### Picking from crystals of space group P4/mmm the crystal closest to a target elastic constant C44

Which of these 10 crystals of space group P4/mmm has an elastic constant C44 of 15.38 GPa, within 3.00 GPa? We find out by calculating one candidate after another with SevenNet-l3i5 in SevenNet 0.13.0. For every candidate, the volume per atom is available from earlier calculations. They are listed below.

| candidate | volume per atom (Å³) |
|---|---|
| CaTaNO2 | 13.08 |
| YCd4BiO4 | 19.37 |
| Al2NiRu | 13.06 |
| Ba2NbInO6 | 15.04 |
| Pb2TeS | 31.52 |
| TiAl5CoW | 14.64 |
| NbTeF2 | 23.34 |
| BaZr2PbO6 | 15.18 |
| Sr2NbGaO6 | 12.98 |
| La2AlFeO6 | 11.57 |

Earlier results for crystals of space group P4/mmm show that those with a larger volume per atom mostly have a lower elastic constant C44. That guides the choice here.

First candidate: TiAl5CoW. Its elastic constant C44 comes out at 56.26 GPa. Too high, so we go to a larger volume per atom: NbTeF2 (23.34 Å³), which gives 15.94 GPa. This crystal meets the condition, and the search ends here.